We sought the pressure at which the c-axis thermal expansion coefficient at 300 K of VB2 (P6/mmm) reaches 3.09 ×10⁻⁶/K, within 0.05 ×10⁻⁶/K. The c-axis thermal expansion coefficient at 300 K was calculated with PET-OMAD-S in UPET. Only 0, 5, 10 and 15 GPa are available as settings for the runs.

The first run, at 5 GPa, gives 3.71 ×10⁻⁶/K. Too high. The next run, at 0 GPa, shows which way to go: it gives 8.11 ×10⁻⁶/K. Since the result moved away from the target, we tried 10 GPa instead. It gives 3.11 ×10⁻⁶/K. This is within the tolerance, and the search ends.